The goal is a crystal with an effective electron mass of 0.278 mₑ, within 0.020 mₑ, from among 14 crystals that contain barium. Each candidate is computed separately using r2SCAN+rVV10 in VASP 6.6.1. Prior to the calculations, each structure was relaxed using r2SCAN. The minimum direct gap of each candidate is known from earlier calculations and is listed below.

| candidate | structure | minimum direct gap (eV) |
|---|---|---|
| Ba3Ti2SnO9 | Cmmm | 2.8 |
| BaCu2S2 | I4/mmm | 0.7 |
| BaCaHf2O6 | I-42m | 4.7 |
| Ba3ZrTi2O9 | Pmm2 | 2.9 |
| Ba2ZrTiO6 | P4/mmm | 2.7 |
| Ba2ZrPbO6 | P4/mmm | 2.2 |
| BaSr2Ti3O9 | P4/mmm | 2.5 |
| Ba4Zr3TiO12 | P4/mmm | 2.4 |
| Ba2ScNbO6 | P4/mmm | 1.0 |
| Ba2ZrPbO6 | Fm-3m | 2.7 |
| Ba3ZrTi2O9 | Cmmm | 2.6 |
| Ba3Ti2PbO9 | Cmmm | 2.1 |
| Ba3MgNb2O9 | P-3m1 | 3.4 |
| BaSr2Zr3O9 | P4/mmm | 4.1 |

The choice is guided by earlier results for crystals that contain barium. In these, a larger minimum direct gap mostly accompanies a larger effective electron mass.

Ba2ScNbO6 is calculated first and gives an effective electron mass of 0.458 mₑ. This is too high, so a crystal with a smaller minimum direct gap is next: BaCu2S2, with 0.7 eV. It gives 0.278 mₑ. The target was 0.278 mₑ. This crystal meets it within the tolerance, so the search stops here.